The goal is the biaxial strain in the (0001) plane at which GaS (P6_3/mmc) has a density of 3.699 g/cm³, to within 0.010 g/cm³. Each run uses PBE+D3(BJ) in GPAW. Runs are possible only at 0, +1.5, +3 and +4.5 %.

We start at 0 % and get 3.884 g/cm³. Current value: too high. Because stretching a crystal usually lowers its density, we move to +3 %. Result: 3.725 g/cm³. The last step went the right way, but not far enough. We go further, to +4.5 %, and get 3.654 g/cm³. Result of the search: no setting fits. 3.699 g/cm³ sits between the values for the neighbours +3 % and +4.5 %, and both are too far off. The nearer is +3 %, at 3.725 g/cm³. Joining the two results by a straight line gives about +3.5 %.